The goal is a lattice parameter b of 5.0716 Å for WMoO4 (single layer), within 0.0300 Å. We vary the share of O replaced by S and calculate with PBEsol in Quantum ESPRESSO. Calculations are available only at 0, 25, 50, 75 and 100 %.

The search begins at 100 %, with a result of 5.4425 Å.

The search began at an end of the available settings. That result exceeds the target. The next candidate is 50 %, on the only side left. It yields 5.0766 Å.

The target is reached within the tolerance. In total, two runs were made.